# Which pressure gives YAgSO (I-4m2) the maximum zone-centre phonon frequency without LO shift we want?

I want the maximum zone-centre phonon frequency without LO shift of YAgSO (I-4m2) to come to 434.8 cm⁻¹, within 2.0 cm⁻¹, and I search for the pressure that achieves this with PET-MAD-S 1.6 calculations in UPET 0.3.1. For this exercise, runs are possible at 0, 2, 4 and 6 GPa only.

I begin with 0 GPa, which yields 398.8 cm⁻¹.

Too low on the first run, at a setting that cannot be pushed further: so the remaining candidates all lie on one side. The next run uses 4 GPa and gives 422.9 cm⁻¹.

Drawing a straight line through the last two results, I expect the target near 6.0 GPa. I run the closest available setting, 6 GPa, and get 435.0 cm⁻¹.

The result lies within the tolerance, so I am done after three runs.